# Picking a crystal from the crystals of space group R3 by its minimum direct gap

Target: a minimum direct gap of 3.69 eV, within 0.10 eV, among 10 crystals of space group R3. Calculations are PBEsol in Quantum ESPRESSO 7.5, one candidate per run.

The table below gives the mean atomic mass of each candidate, which I already had.

| candidate | mean atomic mass (u) |
|---|---|
| AlGa5P6 | 46.79 |
| Y3Al4GaO12 | 31.82 |
| TaNbH2O6 | 37.19 |
| BaSrScBiO6 | 57.49 |
| ScAlGa2Se6 | 68.52 |
| AlGa5As6 | 68.76 |
| Mg2HfTiO6 | 37.10 |
| AlGa5N6 | 38.30 |
| GaInO3 | 46.51 |
| Ti2GaCuO6 | 32.50 |

For crystals of space group R3, earlier results suggest that when the mean atomic mass is higher, the minimum direct gap is mostly smaller. That guides my next pick. For TaNbH2O6, the first candidate, the result is 2.82 eV. Below target. Next candidate: Y3Al4GaO12, mean atomic mass 31.82 u, which is lower. It gives 3.69 eV. Good enough: this crystal meets the target, and it took two runs.